The aim is a volume per atom of 21.23 Å³ for Si11Sn (P3m1), within 0.04 Å³, and the setting to vary is the biaxial strain in the (0001) plane. Each run is a PET-OMat-S calculation in UPET. I can only run the calculation at -2.25, -1.5, -0.75 and 0 %, so I will restrict the search to these settings.

My first calculation is at 0 %. It gives 21.50 Å³.

I have a value that is too high. Because stretching a crystal usually gives it more volume, the next setting to try is -1.5 %, and it yields 21.00 Å³.

The linear estimate from the last two runs is about -0.81 %. The nearest setting I can use is -0.75 %, and there I obtain 21.24 Å³.

The result lies within the tolerance of the target, so I am done after three runs.